Setting pressure so that BP (zinc blende) has the wanted volume per atom

Question: at which pressure does the volume per atom of BP (zinc blende) reach 11.96 Å³, within 0.03 Å³? Answered with GFN1-xTB calculations in tblite. Only the settings 0, 2, 4, 6 and 8 GPa are open for runs.

Initial setting 4 GPa gives 11.69 Å³.
So far the result is too low. Because pressure lowers the volume per atom, the search moves to 2 GPa. The result there is 11.82 Å³.
On a straight line through the last two runs, the target falls at about -0.2 GPa. The run at 0 GPa, closest to that, gives 11.97 Å³.
That is near enough to 11.96 Å³, so the search ends after three runs.